## Which pressure gives SrSiO3 (cubic perovskite) the wanted volume per atom

The target is a volume per atom of 9.36 Å³ for SrSiO3 (cubic perovskite), within 0.03 Å³, and the setting to find is the pressure. The runs used r2SCAN+D4 in the unnamed plane-wave code. The setup allows runs at 0, 5, 10 and 15 GPa and at no other settings.

Starting at 0 GPa gives 9.72 Å³.

The value so far is too high. Since pressure lowers the volume per atom, the next run was 5 GPa, which gave 9.53 Å³.

The linear estimate from the last two runs is about 9.5 GPa. The closest setting available is 10 GPa, giving 9.35 Å³.

This meets the target of 9.36 Å³ within the tolerance, and the search stops after three runs.